This search identifies, among 15 crystals that contain zinc, a crystal whose effective hole mass equals 0.14 mₑ within 0.01 mₑ, calculating one candidate at a time (r2SCAN, the unnamed code). The minimum direct gap of each candidate is known from earlier calculations, as listed below.

```
candidate,structure,minimum direct gap (eV)
MgZn5Se2S4,P3m1,2.22
Mg5ZnSe6,P4/mmm,1.47
Zn3Cd3Se2S4,P3m1,1.66
MgZn5Te6,Pmm2,1.90
Zn3SeS2,Imm2,2.31
ZnTe2O5,Pbcn,2.72
Zn3P2,Ia-3,0.62
ZnCdHgSe3,Imm2,0.53
MgZn2CdTe4,P-4m2,1.71
Zn2HgSe3,P1,0.90
ZnCdTe2,P-4m2,1.35
MgZn2Se3,P3m1,2.11
Zn2TeSe,R3m,1.04
Zn3Be2SeS4,I-4m2,3.35
MgZnHgTe3,P3m1,0.76
```

For crystals that contain zinc, earlier results link a larger minimum direct gap mostly to a larger effective hole mass. This guides the selection.

1. Zn3SeS2 is tried first, with an effective hole mass of 0.38 mₑ.
2. The value is too high. Zn2HgSe3, with a smaller minimum direct gap (0.90 eV), gives 0.49 mₑ.
3. Against the rule of thumb, the value for Zn2HgSe3 moved away from the target. The minimum direct gap is therefore only a partial guide, and the search proceeds. To lower the result, the next candidate has a smaller minimum direct gap: ZnCdHgSe3 at 0.53 eV, yielding 0.15 mₑ.

This is the crystal sought, found after three runs.